Searching sheets that contain antimony for a chosen electron affinity

The aim is to find, among 8 sheets that contain antimony, a crystal with an electron affinity of 4.323 eV, allowing 0.020 eV. Calculations with r2SCAN+rVV10 in VASP 6.6.1 are done for one candidate after another. The structures used here had previously been relaxed with r2SCAN+D3(BJ).

Earlier calculations provide the band gap for all of the candidates, summarised in the table that follows.

<table>
<tr><th>candidate</th><th>form</th><th>band gap (eV)</th></tr>
<tr><td>BiSb5Te9</td><td>2 layers</td><td>0.6</td></tr>
<tr><td>Ge3Sb2O9</td><td>single layer</td><td>4.7</td></tr>
<tr><td>Sb6Te7Se2</td><td>2 layers</td><td>0.6</td></tr>
<tr><td>Bi3SbTe6</td><td>single layer</td><td>1.1</td></tr>
<tr><td>BiSbTeSe2</td><td>parallel, Se over Se</td><td>1.0</td></tr>
<tr><td>Bi2Sb2Te5Se</td><td>2 layers</td><td>0.6</td></tr>
<tr><td>AgSbP2Se6</td><td>single layer</td><td>1.6</td></tr>
<tr><td>Sb2S3</td><td>2 layers</td><td>1.5</td></tr>
</table>

For sheets that contain antimony, earlier results indicate that the electron affinity is mostly smaller where the band gap is larger. This relation helps in choosing which candidate to try. The search starts with Sb2S3, whose electron affinity is found to be 4.099 eV. Being below the target, this result leads us to BiSbTeSe2, which has a smaller band gap of 1.0 eV. The calculation returns 4.695 eV. Drawing a straight line through the two most recent results, the target corresponds to a band gap of roughly 1.3 eV. Of the candidates left, Bi3SbTe6 (1.1 eV) is nearest, and its result is 4.315 eV. That crystal meets the target within the tolerance, so the search concludes here, having taken three runs.